This search determines the share of Ni replaced by Au that brings the maximum atomic spin moment of Fe3Ni5 (P2/m) to 2.950 μB, within 0.020 μB. Calculations use PBEsol and are performed in SIESTA. The geometries are those obtained from an earlier relaxation with LDA. Runs are available only at the following settings: 0, 40, 60, 80 and 100 %.

First run: setting 0 %, result 2.526 μB.

Run 1 was made at an extreme setting, and its result was too low. The search therefore continues on one side only, with 40 %. Result: 2.809 μB.

A straight line through the two most recent results crosses the target at approximately 60 %. Calculated at 60 %: 2.810 μB.

The change was in the right direction but too small. Continuing to 100 % gives 2.945 μB.

This is within the tolerance, and the search ends.